Searching crystals of two elements for a set shear modulus

Among 13 crystals of two elements, the aim was a shear modulus of 63.5 GPa to within 4.0 GPa. Each candidate was calculated in turn with PBEsol in VASP.

Each candidate's volume per atom, taken from earlier calculations, is given in the table.

| candidate | structure | volume per atom (Å³) |
|---|---|---|
| Si5Pb | P3m1 | 22.69 |
| AuS | zinc blende | 21.53 |
| PdSi | P2_13 | 14.01 |
| PtSi | rock salt | 15.62 |
| AlAs | P4_2/mnm | 24.04 |
| Al3Pd2 | P-3m1 | 15.78 |
| ZnFe3 | Cu3Au type | 11.49 |
| SiC3 | P-4m2 | 7.95 |
| AlN | R3m | 10.48 |
| Si11Ge | Pmm2 | 20.26 |
| MgRu2 | cubic Laves | 15.58 |
| GdMn | CsCl type | 21.07 |
| TaGe | rock salt | 17.57 |

For crystals of two elements, a larger volume per atom had mostly come with a lower shear modulus in earlier results, so the search followed that trend.

The shear modulus of AlAs, the first candidate, was 24.3 GPa. To bring the value up, we picked GdMn, with a smaller volume per atom of 21.07 Å³, and obtained 24.9 GPa. The result was below the target, so TaGe came next, at a smaller volume per atom of 17.57 Å³. It gave 66.3 GPa. This was the crystal being looked for, and the search ended there.